### A search over the biaxial strain in the (110) plane for a target strain normal to the plane of GdN (rock salt)

At which biaxial strain in the (110) plane does GdN (rock salt) attain a strain normal to the plane of -0.453 % within 0.050 %? I address this question with PET-OMat-S in UPET. I could only run calculations at -1, -0.5, +0.5 and +1 %, so the answer is restricted to these settings.

I start at -0.5 % and obtain 0.249 %. At this point my result was too high. It is known that a crystal that is stretched in a plane usually gets thinner across it, so the next setting I chose was +1 %, and it yielded -0.575 %.

With the target bracketed by -0.5 % and +1 %, I try +0.5 %, which lies between the two, and find -0.308 %. I could not find a setting that reaches -0.453 % within the tolerance. The neighbouring settings +0.5 % and +1 % bracket the target, yet both miss it. I report +1 % as the closest, at -0.575 %, and a straight line between the two results crosses the target at roughly +0.77 %.